**GaInO3 (P6_3/mmc): reaching a target band gap by varying the biaxial strain in the (0001) plane**

Question: at which biaxial strain in the (0001) plane does the band gap of GaInO3 (P6_3/mmc) reach 1.37 eV, within 0.01 eV? Calculations with PBE in VASP answer it. Runs are available only at -1.6, -0.8, 0, +0.8 and +1.6 %.

First run: 0 %, giving 1.30 eV.

That is too low. One run does not show which way to go. A second run is made at +1.6 %. It gives 1.16 eV.

By a straight line through the last two results, the target lies near -0.80 %. So the next run is at -0.8 %. It gives 1.37 eV.

This is within the tolerance. The search ends.